Search among 10 crystals that contain tantalum for a shear modulus of 68.38 GPa, within 6.00 GPa. Each candidate is calculated separately with PET-OMAD-S, using UPET.

From earlier calculations, the mean nearest-neighbour distance of every candidate is known. The values are:

| candidate | mean nearest-neighbour distance (Å) |
|---|---|
| TaAlRu2 (Heusler) | 2.650 |
| K2TaPO6 (Fm-3m) | 1.950 |
| TaZn3 (Cu3Au type) | 2.734 |
| TiTa4NbC6 (Cm) | 2.187 |
| TaCu3S4 (P-43m) | 2.316 |
| TaAlAgRu (F-43m) | 2.715 |
| TiTaNbC3 (I4mm) | 2.157 |
| Ta2NbCN2 (Amm2) | 2.100 |
| TaMoC2 (Pmm2) | 2.202 |
| HfTa3Si8 (Amm2) | 2.519 |

For crystals that contain tantalum, earlier results indicate that the shear modulus is mostly lower where the mean nearest-neighbour distance is larger. The choice of candidates follows this trend. First candidate: TiTa4NbC6, with 156.73 GPa. The value is above the target. The next candidate, TaAlRu2, has a larger mean nearest-neighbour distance of 2.650 Å and yields 133.01 GPa. Too high. Next is a crystal with a larger mean nearest-neighbour distance, namely TaZn3 (2.734 Å), which gives 74.30 GPa. The result is within the tolerance, so this is the crystal that was looked for.